The task is to find the pressure at which the mean nearest-neighbour distance of SrCeCuO4 (I4mm) reaches 2.050 Å, within 0.001 Å, using PBE calculations in VASP. Only the settings 0, 5, 10 and 15 GPa were available for the runs.

The first run, at 0 GPa, gives 2.074 Å.

The value so far is too high. Since pressure usually brings the atoms closer together, the next setting is 10 GPa, which gives 2.057 Å.

Drawing a straight line through the last two results puts the target at about 14.1 GPa. Of the available settings, 15 GPa is nearest, and it gives 2.050 Å.

Here the target of 2.050 Å is met within the tolerance, after three runs in total.